# Data on KBr (rock salt): minimum direct gap versus pressure

Calculations with HSE06@PBE in GPAW were used to determine at which pressure the minimum direct gap of KBr (rock salt) comes to 6.038 eV, within 0.040 eV. Before these calculations, all structures were relaxed with PBEsol. Runs are available at 0, 1.5, 3 and 6 GPa and at no other settings, which means the setting in question can only be one of these.

At 1.5 GPa, the first value obtained is 5.821 eV. The result falls short of the target, and a second point is needed to tell which way to move. At 0 GPa, the value is 5.588 eV. Drawing a straight line through the two most recent points puts the target at roughly 2.9 GPa, and the run at 3 GPa, the nearest available setting, yields 6.010 eV. Since the value is within the tolerance, the search ends at this run, having used three runs in total.